Which of 10 crystals that contain carbon has a maximum zone-centre phonon frequency without LO shift of 881 cm⁻¹, within 30 cm⁻¹? The maximum zone-centre phonon frequency without LO shift was calculated with PET-OMat-S in UPET, one candidate at a time.

The mean nearest-neighbour distance of each candidate is known from earlier calculations and listed below.

```
candidate   structure  mean nearest-neighbour distance (Å)
NaLiC2           C2/c                                1.819
SiC11              Cm                                1.568
TaGaC2         P6_3mc                                2.043
Nb2Cr2SiC3       P3m1                                2.171
Pd4BC            I422                                2.328
Mg6Zn2CN       P4/mmm                                2.337
ScCrInC         P-6m2                                2.336
In3Pt3BC         Amm2                                2.361
In5C3N         P6_3mc                                2.218
Si3Sn3C2         P3m1                                2.193
```

For crystals that contain carbon, previous calculations suggest a simple rule: where the mean nearest-neighbour distance is larger, the maximum zone-centre phonon frequency without LO shift is mostly lower. The next candidate is picked accordingly. The first candidate is In5C3N, whose maximum zone-centre phonon frequency without LO shift comes out at 539 cm⁻¹. Below the target, so the search turns to a smaller mean nearest-neighbour distance. For TaGaC2, with a mean nearest-neighbour distance of 2.043 Å, the result is 777 cm⁻¹. Too low, so we looked for a smaller mean nearest-neighbour distance. The choice is NaLiC2, whose mean nearest-neighbour distance is 1.819 Å, and the result is 1873 cm⁻¹. The search ends without a crystal to report. Its rule and the results so far say the mean nearest-neighbour distance should lie between 1.819 Å and 2.043 Å, yet every candidate left untried falls outside that range. The nearest result was 777 cm⁻¹, for TaGaC2. The target had been 881 cm⁻¹, and three runs were made in total.